The question was which of 11 crystals that contain tungsten had a Fermi velocity of 6.477 ×10⁵ m/s, within 0.100 ×10⁵ m/s. I calculated the Fermi velocity for one candidate at a time with PBE+SOC in VASP 6.6.1.

The volume per atom of each candidate was already known from earlier calculations:

\begin{tabular}{lrr}
\hline
candidate & structure & volume per atom (Å³) \\
\hline
TaW2 & I4/mmm & 16.62 \\
AgW3 & Cu3Au type & 16.02 \\
WP & WC type & 14.60 \\
WMoSiGe & P3m1 & 15.50 \\
WMoSiC & P3m1 & 12.63 \\
W2Mo & I4/mmm & 15.91 \\
TaNbW2 & F-43m & 16.93 \\
WN & WC type & 10.31 \\
TaReW2 & F-43m & 16.18 \\
WC & WC type & 10.49 \\
NbW2 & I4/mmm & 16.65 \\
\hline
\end{tabular}

Earlier results for crystals that contain tungsten showed that those with a larger volume per atom mostly had a higher Fermi velocity, so I used that to guide the choice.

First I calculated W2Mo. Its Fermi velocity was 7.026 ×10⁵ m/s. The result was above the target, so the next candidate needed a smaller volume per atom. I chose WP (14.60 Å³), which gave 6.417 ×10⁵ m/s. Since that was close enough to 6.477 ×10⁵ m/s, this crystal was the one sought.